Calculations with PBEsol in the unnamed plane-wave code are used to identify the biaxial strain in the (111) plane that brings the mean nearest-neighbour distance of AlAs (zinc blende) to 2.427 Å, within 0.002 Å. The set of permitted settings comprises -2, -1, 0, +1 and +2 % and nothing beyond these.

The starting point is −1 %, which gives 2.442 Å.

It is known that stretching a crystal usually moves its atoms apart. As the value at this stage is too high, the search proceeds to −2 %, which gives 2.428 Å. With this result the target of 2.427 Å is met within the tolerance, and the search is complete.